The question now is at which pressure the mean nearest-neighbour distance of Al7As2P3N2 (Cm) reaches 2.1645 Å, to within 0.0020 Å. I answer it with PBEsol calculations in VASP. The runs I have available cover 0, 1.5, 3 and 6 GPa and nothing in between.

To start, I take 0 GPa and get 2.1725 Å.

So far the result is too high, and I know that pressure usually brings the atoms closer together. That points me to 1.5 GPa. It gives 2.1635 Å. This is near enough to 2.1645 Å, and the search is finished.